Which of 12 crystals that contain selenium has a density of 4.609 g/cm³, within 0.100 g/cm³? We calculate the density one candidate at a time with MACE-MPA-0 in MACE. The mean atomic mass of each candidate is already known and listed below.

```
candidate    structure  mean atomic mass (u)
CdPb2Se2S         Immm                 119.5
MgZn3Se4            Cm                  67.0
MgCd2Se3         I-4m2                  81.0
Sn3TeSeS            Cm                  99.1
Zn3HgTe2Se2         Pm                 101.2
TaNbSe5           C2/m                  95.5
K2Na3Ag3Se4         Cm                  65.6
MgSnSeC           Pmm2                  58.5
Cu2ZnSnSe4       I-42m                  78.4
Ag6TeSe5          P3m1                  97.5
Ca3GeSe4          Pmmm                  63.6
Ta3SnSe6      P6_3/mcm                 113.5
```

Earlier results for crystals that contain selenium show that a higher mean atomic mass mostly goes with a higher density, which guides the choice of candidates. The search begins with Cu2ZnSnSe4. Its calculated density is 5.441 g/cm³. This is too high, so a crystal with a lower mean atomic mass follows: Ca3GeSe4, with 63.6 u. It gives 4.088 g/cm³. A linear estimate from the last two results places the target near a mean atomic mass of 69.3 u. The closest remaining candidate, MgZn3Se4 at 67.0 u, yields 4.519 g/cm³. This crystal meets the target of 4.609 g/cm³ within the tolerance, so the search stops here.